### Choosing a crystal with a set mean nearest-neighbour distance from a group of crystals that contain yttrium

I wanted to find out which of 11 crystals that contain yttrium had a mean nearest-neighbour distance of 2.56 Å, within 0.03 Å. The candidates were calculated one at a time with PW91 in SIESTA 5.4.2. The known mean atomic mass of the candidates is listed in the next table.

```
candidate   structure  mean atomic mass (u)
CsKY2Cd2N4      I-42m                  63.1
YAl3N4           R-3m                  28.2
YTi2AgO6       Pmn2_1                  38.9
YCu5           P6/mmm                  67.8
Y2TaNbO8           C2                  48.3
YP2            P6/mmm                  50.3
YTi2AuO6       Pmn2_1                  47.8
Li2YB2C        I4/mmm                  22.7
Y2Al5InN8        R-3m                  33.7
Y3NbO7           Cmmm                  42.9
YZn         CsCl type                  77.1
```

The choice was guided by earlier results for crystals that contain yttrium, in which a higher mean atomic mass was mostly found together with a larger mean nearest-neighbour distance.

The first calculation was for Y2Al5InN8, and the result was 2.16 Å.

The value was too low. The next candidate therefore had a higher mean atomic mass: Y2TaNbO8, with 48.3 u, which gave 1.97 Å.

The result for Y2TaNbO8 did not follow the rule of thumb and moved away from the target. Other factors besides the mean atomic mass must have played a part, and the search went on. Since the result was below the target, I moved to a higher mean atomic mass and took YZn (77.1 u). This gave 3.08 Å.

From a straight line through the last two results, the target corresponded to a mean atomic mass of about 63.6 u. Among the candidates left, CsKY2Cd2N4 was nearest at 63.1 u. Its result was 2.48 Å.

The last two results, joined by a straight line, pointed to a mean atomic mass of about 65.0 u. The next candidate was therefore YCu5, with 67.8 u, and it gave 2.57 Å.

Since this was close enough to 2.56 Å, this crystal was the one looked for and the search ended after five runs.